Identification of a crystal with a given volume per atom among crystals that contain fluorine

The question addressed was which of 13 crystals that contain fluorine attains a volume per atom of 16.3 Å³, within 0.2 Å³. The volume per atom was calculated successively for single candidates, using HSE06 with the unnamed code.

Known values of the mean atomic mass for the candidates are listed as follows.

```
candidate    structure  mean atomic mass (u)
PbF2              Pnma                  81.7
SrCaF4          P4/nmm                  33.9
Li2NbF6          P-31m                  24.5
MgF2            rutile                  20.8
Li6Si2SnF18         P3                  20.7
Li2SnF6           P321                  27.4
CaF2          fluorite                  26.0
SrCaF4          P4/mmm                  33.9
Li2SiF6           P321                  17.3
Li2HfF6          P-31m                  34.0
Li2ZrF6          P-31m                  24.3
Li6SiSn2F18         P3                  24.0
SrF2          fluorite                  41.9
```

For crystals that contain fluorine, it was found earlier that the volume per atom is mostly larger where the mean atomic mass is higher. This trend is used in selecting candidates. The first candidate was Li6Si2SnF18, for which a volume per atom of 10.6 Å³ was obtained. Since the last result was too low, a candidate with a higher mean atomic mass was taken. For SrF2 (41.9 u), 16.4 Å³ was obtained. The target of 16.3 Å³ is thus met within the tolerance, and the search is concluded after two runs.